Step by step: setting the minimum direct gap of AgHgSI (Pmma) with the biaxial strain in the (001) plane

Here we search for the biaxial strain in the (001) plane that gives AgHgSI (Pmma) a minimum direct gap of 2.725 eV, to within 0.006 eV. The calculations are done with DSH, using VASP. These calculations did not relax the structures themselves. The structures had already been relaxed with r2SCAN. We cannot choose any setting we like here. The only ones we can run are 0, +0.8, +1.6 and +2.4 %.

We begin at +0.8 %. This first run gives 2.770 eV.
The result is higher than we want, but one run cannot tell us the direction to take. We therefore make a second run at +1.6 %, which gives 2.812 eV.
If we draw a straight line through the last two results, it meets the target at roughly −0.06 %. We take the closest available setting, 0 %, and get 2.725 eV.
This is close enough to the target of 2.725 eV, so the search ends after three runs.